This search covers 11 crystals of space group P3m1. The target is a minimum direct gap of 1.46 eV, within 0.08 eV. PBE0@PBE calculations in GPAW 26.7.0 are run for one candidate at a time. The crystal structures were relaxed beforehand with PBE. Each candidate's mean atomic mass is already known. The table below shows these values.

| candidate | mean atomic mass (u) |
|---|---|
| AlGaIn2P4 | 56.28 |
| MgCd3Te2Se2 | 96.83 |
| Ge3SnO8 | 38.72 |
| Cd5HgTe6 | 127.35 |
| AlGa2P3 | 43.23 |
| Ga3InP4 | 55.99 |
| MgSiN2 | 20.10 |
| MgPbTeSe | 109.52 |
| Zn3HgSeS3 | 71.49 |
| Al2GaBP4 | 32.30 |
| Cd2HgSeS2 | 94.75 |

Earlier results for crystals of space group P3m1 show that those with a higher mean atomic mass mostly have a smaller minimum direct gap. This trend guides the choice of candidates. First, Zn3HgSeS3 is calculated. The result is 1.68 eV. Too high, so we move to a higher mean atomic mass. The candidate is Cd2HgSeS2, at 94.75 u. The calculation yields 1.60 eV. This is too high. A crystal with a higher mean atomic mass is next: MgCd3Te2Se2, with 96.83 u. It gives 1.82 eV. The result for MgCd3Te2Se2 runs against the rule. Clearly mean atomic mass is not the only factor. To come down, we choose MgPbTeSe, whose mean atomic mass is higher, at 109.52 u. Its result is 3.07 eV. Against the trend, MgPbTeSe gives a result further from the target. The search goes on, with mean atomic mass as a guide but not a rule. A value above the target calls for a higher mean atomic mass. The choice is Cd5HgTe6, whose mean atomic mass is 127.35 u, and its result is 1.51 eV. The tolerance is met by this crystal. The search took five runs in total.